At which strain along [1-100] under uniaxial stress does the volume per atom of TaCo6Ge6 (P6/mmm) reach 13.16 Å³, within 0.01 Å³? PBE calculations in VASP 6.6.1 answer this. Runs are possible at -2, -1, 0, +1 and +2 %, and at no other setting.

We start at 0 % and obtain 13.02 Å³.

We know that stretching a crystal usually gives it more volume. With the current value too low, this points to +2 %, which yields 13.16 Å³.

The result meets the target 13.16 Å³ within the tolerance, and we stop here after two runs.